The aim is to find the pressure at which the mean nearest-neighbour distance of Sr2VFeO6 (P4/mmm) reaches 2.025 Å, within 0.002 Å. Calculations with PBEsol in VASP are used to answer this. Calculations are available only at the settings 0, 4, 8 and 16 GPa.

Starting at 8 GPa, the calculation produces 2.012 Å.

The value so far is too low. Since pressure usually brings the atoms closer together, the next run used 4 GPa, which gave 2.024 Å. The result falls within the tolerance, which ends the search after two runs.